This page records a search for the biaxial strain in its plane that brings the band gap of Sn2SeS3 (single layer) to 1.924 eV (tolerance 0.005 eV), using HSE06@PBE in GPAW. All structures come from an earlier relaxation with PBEsol. I have 0, +1, +2 and +3 % to choose from when setting up runs, and nothing in between.

The first run, at 0 %, gives 1.827 eV. Since the starting setting was already an extreme one and the result was too low, I could only move in one direction. The next run, with +1 %, gives 1.869 eV. A straight line through the last two runs reaches the target at about +2.3 %. The nearest setting available is +2 %, which gives 1.900 eV. By a straight line through the two latest results the target lies at about +2.8 %. At +3 %, the closest available, I get 1.925 eV. That is within the tolerance, so the search ends here.

Here are all the runs described above, in the order I made them.

```
strain (%)  band gap (eV)
0                   1.827
1                   1.869
2                   1.900
3                   1.925
```